The aim is to find the biaxial strain in the (010) plane at which ReMo3S8 (Imm2) attains a strain normal to the plane of 1.08 %, to within 0.10 %. Calculations with r2SCAN+D3(BJ) in VASP 6.6.1 provide the answer. We restrict the runs to -2, -1, +1 and +2 %, and no intermediate settings are computed.

A first run at +1 % returns -0.49 %.

The current result is too low, and a crystal that is stretched in a plane usually gets thinner across it. The next run therefore uses -2 % and yields 1.09 %.

The value now falls within the tolerance, which ends the search after two runs.

Between the runs, an interpolation places the exact value of 1.08 % at about -1.98 %.